**Search among crystals of space group P6_3/mmc that contain silicon for a given basal-plane product of resistivity and mean free path**

Target: a basal-plane product of resistivity and mean free path of 18.89 ×10⁻¹⁶ Ω m², within 1.00 ×10⁻¹⁶ Ω m², among 10 crystals of space group P6_3/mmc that contain silicon. Each candidate is calculated in turn with PBEsol in the unnamed code.

The candidates and their volume per atom, taken from earlier calculations:

```
candidate  volume per atom (Å³)
LaSiGe                   22.115
NaCuSi                   19.545
LaCuSi                   20.715
CdCuSi                   16.418
CuAgSi                   14.306
Sc2Si                    18.441
SrZnSi                   23.105
LiLaSi                   22.398
LaZnSi                   21.727
BaZnSi                   25.849
```

Previous results for crystals of space group P6_3/mmc that contain silicon indicate that a larger volume per atom mostly comes with a larger basal-plane product of resistivity and mean free path. Candidates were chosen with this in mind. First candidate: LiLaSi. Result: 59.36 ×10⁻¹⁶ Ω m². Too high. Next comes CuAgSi, whose volume per atom is smaller (14.306 Å³). Result: 11.37 ×10⁻¹⁶ Ω m². From a straight line through the two latest results, a volume per atom of about 15.574 Å³ is expected to meet the target. CdCuSi, with 16.418 Å³, is nearest among the remaining ones. Result: 8.73 ×10⁻¹⁶ Ω m². For CdCuSi, the result went the wrong way, contrary to expectation from the volume per atom. Other factors evidently play a part. The search is continued. To bring the result up, Sc2Si is calculated next, with a larger volume per atom of 18.441 Å³. It gives 18.38 ×10⁻¹⁶ Ω m². This crystal matches the target, so the search is stopped. Total: four runs.